Screening crystals of space group I4/mmm for a given elastic constant C11

This search runs through 14 crystals of space group I4/mmm one at a time, calculating the elastic constant C11 with SevenNet-0 in SevenNet, until one gives 61.8 GPa within 9.0 GPa. The table lists the mean nearest-neighbour distance of every candidate, taken from earlier calculations.

```
candidate    mean nearest-neighbour distance (Å)
Mg2Ag                                       2.88
Y4AlN5                                      2.25
Ta2Mo3                                      2.76
Hf2TiP2O                                    2.33
Ag5Hg4                                      2.97
TiAl2Co                                     2.63
MgPd2Pt5                                    2.79
Ba2NbO4                                     2.25
Fe2NiPt                                     2.58
FeCo4                                       2.42
Sr2Ti2P2OF2                                 2.34
Sc3In2N5                                    2.27
SrCaCr2O4                                   2.18
Al6CuPt2                                    2.54
```

Previous results on crystals of space group I4/mmm indicate that the elastic constant C11 is mostly lower when the mean nearest-neighbour distance is larger. This trend directs the search.

The first candidate is Al6CuPt2. Its elastic constant C11 comes out as 145.6 GPa. Since the value is above the target, the search moves to a larger mean nearest-neighbour distance. Ta2Mo3, at 2.76 Å, yields 294.6 GPa. The result for Ta2Mo3 moved away from the target, against the rule of thumb. The mean nearest-neighbour distance alone does not decide the outcome. The search continues. Since the value is above the target, the search moves to a larger mean nearest-neighbour distance. Ag5Hg4, at 2.97 Å, yields 66.9 GPa. The crystal meets the criterion, so no further candidate is needed. Total: three runs.